# Reaching a set mean nearest-neighbour distance in Li2SiO3 (Cmc2_1) by varying the biaxial strain in the (100) plane

Which biaxial strain in the (100) plane puts the mean nearest-neighbour distance of Li2SiO3 (Cmc2_1) at 1.6962 Å, within 0.0005 Å? Calculations with LDA in the unnamed plane-wave code settle it. Runs are only available at -2.4, -1.6, -0.8 and 0 %.

At 0 % the result is 1.7033 Å. Stretching a crystal usually moves its atoms apart. With the current value too high, that points to −0.8 %, and the run there gives 1.6998 Å.

Drawing a straight line through the last two results gives about −1.62 %. At −1.6 %, the closest setting, the result is 1.6965 Å. Close enough to 1.6962 Å, so that ends the search after three runs.

All runs, in the order they were made:

```
strain (%)  mean nearest-neighbour distance (Å)
0                                        1.7033
−0.8                                     1.6998
−1.6                                     1.6965
```